Here the task was to find, among 16 films with (11-20) faces, a crystal with an ionisation energy of 4.862 eV (tolerance 0.060 eV). We worked through them one by one with HSE06 calculations in VASP. The geometries came from an earlier relaxation with PBEsol. Here is the band gap for each candidate, as known from earlier calculations.

| candidate | crystal structure | film | band gap (eV) |
|---|---|---|---|
| B2PN(11-20) | R3m | 8.7 Å | 1.09 |
| CuScO2(11-20) | – | 10 Å, Sc at the surface | 3.50 |
| In3SbP2(11-20) | P3m1 | 8.6 Å | 1.68 |
| HgCdTe2(11-20) | R3m | 9.2 Å | 1.65 |
| ZnCdHgSe3(11-20) | P3m1 | 8.4 Å | 2.05 |
| Cd2HgTe2Se(11-20) | P3m1 | 6.7 Å | 1.94 |
| GaSb(11-20) | wurtzite | 8.6 Å | 1.49 |
| Ge4SnTe2S3(11-20) | R3m | 6.0 Å | 0.82 |
| PbS(11-20) | NiAs type | 12.2 Å | 1.16 |
| BaLiBi(11-20) | P-6m2 | 12.1 Å | 0.44 |
| YAl2InN4(11-20) | R3m | 7.8 Å | 1.75 |
| Hg3Te2Se(11-20) | P3m1 | 4.5 Å | 1.92 |
| SiGe(11-20) | P3m1 | 7.9 Å, H-capped | 1.87 |
| Tl2BrCl(11-20) | R-3m | 9.1 Å | 3.73 |
| Cd3TeSeS(11-20) | P3m1 | 8.7 Å | 2.28 |
| MgS2(11-20) | R-3m | 5.9 Å | 2.15 |

Among films with (11-20) faces, earlier results showed a larger band gap mostly going with a higher ionisation energy, and that guided which candidate we picked.

The search began with HgCdTe2(11-20), at 5.516 eV. That was too high, so the next crystal had a smaller band gap. It was B2PN(11-20), with 1.09 eV, and it gave 5.252 eV. To bring the value down, the next pick had a smaller band gap. It was Ge4SnTe2S3(11-20), whose band gap was 0.82 eV, and the result was 4.839 eV. That matched the target of 4.862 eV, and the search ended after three runs.